Out of 8 crystals with the zinc-blende structure, which one comes to a lattice parameter a of 6.6096 Å, within 0.0700 Å? We check the candidates one after another with r2SCAN+SOC in VASP.

The table below gives the mean atomic mass, which is known for all candidates:

| candidate | mean atomic mass (u) |
|---|---|
| GePb | 139.9 |
| WC | 97.9 |
| InN | 64.4 |
| InP | 72.9 |
| SiC | 20.0 |
| HgTe | 164.1 |
| BP | 20.9 |
| GaP | 50.3 |

Earlier results for crystals with the zinc-blende structure offer a useful guide: those with a higher mean atomic mass mostly have a larger lattice parameter a as well.

1. First up is InP, and its lattice parameter a is 5.9023 Å.
2. The result is below the target, so we turn to a crystal with a higher mean atomic mass, namely WC (97.9 u), which gives 4.6895 Å.
3. WC breaks the rule of thumb. Its result lies further from the target, which shows that the mean atomic mass alone does not decide the outcome. Since the value falls short, we look for a higher mean atomic mass and choose HgTe, with 164.1 u. Its result is 6.5667 Å.

This crystal fits the target of 6.6096 Å, and the search ends here.